**Finding a wanted Young's modulus among crystals that contain tungsten**

In this section I look among 9 crystals that contain tungsten for one whose Young's modulus is 314.9 GPa, to within 9.0 GPa. Each candidate was calculated in turn with PET-MAD-S 1.6, using UPET.

Earlier calculations provide the formation energy of every candidate, and I collect them here.

\begin{tabular}{lrr}
\hline
candidate & structure & formation energy (eV/atom) \\
\hline
WMoSi3Ge & Amm2 & -0.2659 \\
WMoSiN & Pmm2 & -0.1249 \\
W2MoN3 & Cm & -0.2768 \\
W2MoSi6 & C2/m & -0.3651 \\
WMoN2 & Pnnm & -0.4079 \\
WMo2 & Fmmm & -0.0006 \\
Al4CuW & Cmme & 0.0471 \\
AlW3C2 & P6\_3/mmc & 0.0833 \\
ZrWN & P4/nmm & -0.2743 \\
\hline
\end{tabular}

My choice is guided by earlier results for crystals that contain tungsten, in which those with a higher formation energy mostly show a lower Young's modulus.

1. I began with WMoN2, for which the Young's modulus comes out as 452.4 GPa.
2. The result is above the target. Moving to a higher formation energy, I took WMoSi3Ge, at −0.2659 eV/atom, which gives 378.5 GPa.
3. A straight line through the last two results puts the target at a formation energy of about −0.1437 eV/atom. Of the remaining candidates, WMoSiN comes nearest, at −0.1249 eV/atom, and it gives 306.7 GPa.

That matches the target of 314.9 GPa, and the search among the crystals is complete.